We determine the share of P replaced by As at which the band gap of B2PN (P3m1) reaches 0.84 eV, within 0.01 eV, using MS2 calculations in GPAW 26.7.0. The geometries entering these calculations had been relaxed with PBE. Calculations are available only at 0, 33.3, 66.7 and 100 %.

At 66.7 %, the first calculation yields 0.49 eV.

A single run leaves the direction open, and the value is below the target. We therefore calculate at 33.3 % as well and obtain 0.81 eV.

Since the last step approached the target without reaching it, we go further, to 0 %, and obtain 0.84 eV.

The target of 0.84 eV is thus met within the tolerance, and the search stops here.